Band gap of crystals with the wurtzite structure: selection of a candidate

The band gap of 11 crystals with the wurtzite structure is calculated one candidate after another with rSCAN in VASP, until one is within 0.20 eV of 5.71 eV. The table below lists the volume per atom of each candidate, taken from earlier calculations.

| candidate | volume per atom (Å³) |
|---|---|
| InSi | 26.82 |
| SiSn | 27.34 |
| LaN | 21.80 |
| ZnTe | 28.59 |
| InSb | 35.29 |
| MgO | 11.67 |
| BeO | 6.83 |
| CdTe | 35.41 |
| InP | 25.68 |
| BN | 5.87 |
| MgTe | 33.77 |

The choice was guided by earlier results for crystals with the wurtzite structure, in which a larger volume per atom mostly comes with a smaller band gap. Starting with SiSn, the calculated band gap is 0.43 eV. The value is under the target. Next is BN, whose volume per atom is smaller, at 5.87 Å³. The result is 5.74 eV. With this result the search is complete: this crystal is the one required.